**Screening crystals that contain tantalum for a given density of states near the Fermi level**

Question: which of 11 crystals that contain tantalum reaches a density of states near the Fermi level of 1.1 states/eV per atom, within 0.1 states/eV per atom? Candidates are taken one by one and calculated with PBEsol in VASP 6.6.1. Earlier calculations give the following values of volume per atom for the candidates.

```
candidate          volume per atom (Å³)
Ta2Mo (CdI2 type)                 16.80
ZrHf2TaSi4 (Pmmm)                 16.75
Ta4VC5 (Immm)                     10.60
TaWN2 (P4/mmm)                    10.28
Ta3Sn (P6_3/mmc)                  18.44
Zr2HfTa2N5 (R-3m)                 11.14
Ta6SiGe (Pm-3)                    16.55
Ta2Si3Ge (P4mm)                   14.78
TaWSi2Ge2 (Amm2)                  14.62
Ta4PtSnC4 (P3m1)                  15.58
TaGa2 (P6/mmm)                    15.69
```

For crystals that contain tantalum, earlier results suggest that volume per atom and density of states near the Fermi level rise together: a larger volume per atom usually means a higher density of states near the Fermi level. This is how the candidates are chosen.

For TaWSi2Ge2, the first candidate, the result is 0.3 states/eV per atom. The value falls short, so the next choice is Ta3Sn, with a larger volume per atom of 18.44 Å³. It comes out at 1.1 states/eV per atom. This crystal is the one that was looked for, so the search stops here.